## Finding a target effective electron mass among crystals that contain silicon

Among 14 crystals that contain silicon, I looked for one with an effective electron mass of 0.512 mₑ to within 0.010 mₑ, running r2SCAN in VASP 6.6.1 on one candidate after the other. Earlier calculations give the minimum direct gap for every candidate, listed below.

```json
[
  {"candidate": "Si4SnC5", "structure": "Imm2", "minimum direct gap (eV)": 1.33},
  {"candidate": "MgAg2SiTe4", "structure": "I-4", "minimum direct gap (eV)": 1.30},
  {"candidate": "Si14GeSn", "structure": "P-42m", "minimum direct gap (eV)": 0.50},
  {"candidate": "Si3GeO8", "structure": "Fmm2", "minimum direct gap (eV)": 5.53},
  {"candidate": "Si3Sn3N8", "structure": "Pm", "minimum direct gap (eV)": 1.96},
  {"candidate": "Zn2Cu4SiGeS8", "structure": "C2", "minimum direct gap (eV)": 1.26},
  {"candidate": "ZrSiPb2O6", "structure": "Amm2", "minimum direct gap (eV)": 2.79},
  {"candidate": "Na2Si2O5", "structure": "Ccc2", "minimum direct gap (eV)": 5.17},
  {"candidate": "TiSiO4", "structure": "P321", "minimum direct gap (eV)": 4.18},
  {"candidate": "SiO2", "structure": "Cmcm", "minimum direct gap (eV)": 6.18},
  {"candidate": "Si7PbC8", "structure": "F-43m", "minimum direct gap (eV)": 1.86},
  {"candidate": "Si5SnC6", "structure": "C2", "minimum direct gap (eV)": 1.85},
  {"candidate": "Hf3Si3N8", "structure": "P-6", "minimum direct gap (eV)": 2.83},
  {"candidate": "Si7GeC8", "structure": "R3m", "minimum direct gap (eV)": 3.20}
]
```

Among crystals that contain silicon, a larger minimum direct gap has mostly gone with a larger effective electron mass in earlier results, so the next candidate is chosen accordingly.

I started with MgAg2SiTe4 and got an effective electron mass of 0.150 mₑ. The last result lies below the target. Going to a larger minimum direct gap, the choice is ZrSiPb2O6 with 2.79 eV, giving 0.319 mₑ. Linearly, the last two results point to a minimum direct gap near 4.49 eV. The next candidate is TiSiO4, whose minimum direct gap of 4.18 eV is nearest, and it gives 2.442 mₑ. The straight line through the two most recent results crosses the target at a minimum direct gap of about 2.92 eV. Hf3Si3N8, at 2.83 eV, is the closest candidate left and gives 0.439 mₑ. Drawing a straight line through the last two results gives a minimum direct gap of roughly 2.88 eV. The closest remaining match is Si7GeC8 at 3.20 eV, with a result of 0.506 mₑ. That matches the target within the tolerance, so the search stops with this crystal.